The question is which of 13 crystals of two elements has a maximum zone-centre phonon frequency without LO shift of 598.80 cm⁻¹, within 20.00 cm⁻¹. The maximum zone-centre phonon frequency without LO shift is calculated one candidate at a time with r2SCAN in the unnamed code. For each candidate, the bulk modulus is already available from earlier calculations. These values are collected in the following table.

```
candidate,bulk modulus (GPa)
Al3W2 (I4/mmm),166.7
TaMo2 (P-3m1),250.4
RuSi (P2_13),222.0
GaAs (NiAs type),79.5
SnO2 (rutile),207.3
AuSn (NiAs type),85.9
Ir2Sb (antifluorite),218.2
Al3Rh (Cu3Au type),152.8
ScN (rock salt),213.3
TaN (WC type),360.9
LaAg (CsCl type),54.9
MoC (WC type),364.3
AlAg (P-3m1),99.2
```

The choice of candidates follows a trend seen in earlier results for crystals of two elements. In these, a higher bulk modulus usually comes with a higher maximum zone-centre phonon frequency without LO shift.

1. We start with Ir2Sb. The calculation gives 226.69 cm⁻¹.
2. This is too low. A crystal with a higher bulk modulus is next: MoC, with 364.3 GPa. It gives 601.55 cm⁻¹.

This crystal fulfils the target of 598.80 cm⁻¹. The search is complete.